# Screening films with (11-20) faces for a target surface energy

Among 12 films with (11-20) faces, the search is for one with a surface energy of 2.2 J/m² within 0.1 J/m², using PBE calculations in GPAW, one candidate at a time.

Earlier calculations give the mean nearest-neighbour distance of each candidate, as listed below.

| candidate | crystal structure | film | mean nearest-neighbour distance (Å) |
|---|---|---|---|
| AlIn2SbAs2(11-20) | P3m1 | 4.4 Å | 2.5668 |
| Al3CuAg(11-20) | P3m1 | 6.4 Å | 2.5661 |
| AlInO3(11-20) | R3c | 5.2 Å | 1.9312 |
| Ga2InBiAs2(11-20) | P3m1 | 4.3 Å | 2.5473 |
| CdSnTe3(11-20) | R3m | 4.4 Å | 2.8537 |
| Na3BrCl2(11-20) | P-6m2 | 6.0 Å | 2.7245 |
| Zr2CN(11-20) | R-3m | 6.6 Å | 2.1572 |
| AlInP2(11-20) | R3m | 10.1 Å | 2.4106 |
| MoP(11-20) | WC type | 4.9 Å | 2.4132 |
| TaNbC(11-20) | P3m1 | 6.3 Å | 2.1168 |
| Be(11-20) | hcp | 3.4 Å | 2.1334 |
| ZnSnAsP(11-20) | R3m | 8.3 Å | 2.4677 |

Among films with (11-20) faces, a larger mean nearest-neighbour distance has mostly gone with a lower surface energy in earlier results. The choice of candidates follows this trend.

For CdSnTe3(11-20), the first candidate, the surface energy comes out as 0.0 J/m². Too low. Next comes MoP(11-20), whose mean nearest-neighbour distance is smaller, at 2.4132 Å, and its result is 2.2 J/m². That value lies close enough to 2.2 J/m², and this crystal ends the search after two runs.